### Adjustment of strain along [100] under uniaxial stress to reach a specified density for Sr4InAuN2 (Amm2)

A target density of 5.62 g/cm³ for Sr4InAuN2 (Amm2), within 0.01 g/cm³, is approached by varying the strain along [100] under uniaxial stress, with each run computed using PBE in SIESTA. Calculations were restricted to 0, +1.2, +2.4 and +3.6 %.

A value of 5.65 g/cm³ results from the initial calculation at 0 %.

The current value was too high. Given that stretching a crystal usually lowers its density, a run at +1.2 % was carried out, and 5.62 g/cm³ was found. This result is within the tolerance, so the search was concluded.